Objective: identify which of 11 crystals that contain oxygen has a density of 7.3 g/cm³, within 0.2 g/cm³. The density is calculated with r2SCAN+D4 in the unnamed plane-wave code, one candidate at a time.

Each candidate's mean atomic mass is available in advance, as listed:

<table>
<tr><th>candidate</th><th>structure</th><th>mean atomic mass (u)</th></tr>
<tr><td>NaAl3Ag2O6</td><td>C2/m</td><td>34.64</td></tr>
<tr><td>ZnCd3O4</td><td>C2/m</td><td>58.33</td></tr>
<tr><td>NaH3SeO5</td><td>Cc</td><td>18.50</td></tr>
<tr><td>InCuO2</td><td>P6_3/mmc</td><td>52.59</td></tr>
<tr><td>LaGaO3</td><td>Imma</td><td>51.33</td></tr>
<tr><td>MgZnO2</td><td>P-3m1</td><td>30.42</td></tr>
<tr><td>Bi8Te3SeO8</td><td>C2/m</td><td>113.08</td></tr>
<tr><td>LaInO3</td><td>R-3c</td><td>60.35</td></tr>
<tr><td>SrCaO4</td><td>C2/m</td><td>31.95</td></tr>
<tr><td>In2CdO4</td><td>spinel</td><td>58.01</td></tr>
<tr><td>SrSiO3</td><td>cubic perovskite</td><td>32.74</td></tr>
</table>

Earlier results for crystals that contain oxygen show that a higher mean atomic mass mostly goes with a higher density. This guides the choice among crystals that contain oxygen.

Candidate 1: NaAl3Ag2O6. Result: 5.7 g/cm³. The last value is too low. Moving to a higher mean atomic mass, the next candidate is In2CdO4, with 58.01 u. It gives 7.0 g/cm³. A straight line through the last two results places the target at a mean atomic mass of about 63.40 u. Of the remaining candidates, LaInO3 is nearest, at 60.35 u, and gives 7.2 g/cm³. This is the crystal sought, and the search ends.